At what biaxial strain in the (110) plane does the volume per atom of LaRu2P2 (I4/mmm) come to 17.154 Å³, within 0.070 Å³? Calculations with PBE in GPAW 26.7.0 answer this. The available settings are limited to -2.4, -1.2, 0, +1.2 and +2.4 %.

Starting at 0 %, the result is 17.834 Å³. Our current value is too high, and stretching a crystal usually gives it more volume. The search therefore moves to -2.4 %, which gives 17.171 Å³. The result is close enough to the target, so we are done after two runs.